## Which of the crystals of space group Cm has the wanted minimum direct gap

Calculations with PBE in VASP, done one candidate at a time, were used to find which of 12 crystals of space group Cm has a minimum direct gap of 3.0 eV, within 0.1 eV.

Each candidate already has a calculated formation energy from earlier work. These are the values:

```json
[
  {"candidate": "YAlGa4N6", "formation energy (eV/atom)": -0.7518},
  {"candidate": "MgCdSn2O6", "formation energy (eV/atom)": -1.6779},
  {"candidate": "Zn3Cd5Se8", "formation energy (eV/atom)": -0.6402},
  {"candidate": "Ca2Mg4Bi3P", "formation energy (eV/atom)": -0.6173},
  {"candidate": "MgCd2HgTe4", "formation energy (eV/atom)": -0.4829},
  {"candidate": "Al8GaInAs10", "formation energy (eV/atom)": -0.4405},
  {"candidate": "Ca3Ti2SnO9", "formation energy (eV/atom)": -2.7893},
  {"candidate": "Si9Sn", "formation energy (eV/atom)": 0.0531},
  {"candidate": "Al6PN5", "formation energy (eV/atom)": -1.0978},
  {"candidate": "La3ScO6", "formation energy (eV/atom)": -3.4186},
  {"candidate": "LuGa2InO6", "formation energy (eV/atom)": -2.1488},
  {"candidate": "Zn2Cd3HgSe6", "formation energy (eV/atom)": -0.5592}
]
```

In crystals of space group Cm, the formation energy and minimum direct gap have mostly moved in opposite directions in earlier results: a higher formation energy, a smaller minimum direct gap. That is used to pick the next candidate.

1. YAlGa4N6 first: 2.1 eV.
2. Since the value is too low, a lower formation energy is needed. MgCdSn2O6, with −1.6779 eV/atom, gives 1.3 eV.
3. MgCdSn2O6 goes the wrong way relative to the trend. Formation energy alone does not decide the outcome. Since the value is too low, a lower formation energy is needed. La3ScO6, with −3.4186 eV/atom, gives 3.2 eV.
4. That is above target. Next is Ca3Ti2SnO9, with a higher formation energy of −2.7893 eV/atom. Result: 3.0 eV.

This crystal meets the target within the tolerance. Total: four runs.